At which biaxial strain in the (001) plane does the band gap of Al2CuAgSe4 (I-4) come to 0.947 eV, within 0.006 eV? PBEsol+D3(BJ) calculations in Quantum ESPRESSO were used to find out. The crystal structures had been relaxed with PBEsol beforehand. Runs were restricted to -2, -1, 0, +1 and +2 %.

A first calculation at −1 % returned 0.907 eV.

The result fell short of the target, and a single run did not show which way to go. A second run at −2 % gave 0.943 eV. The tolerance was met, and the search ended here.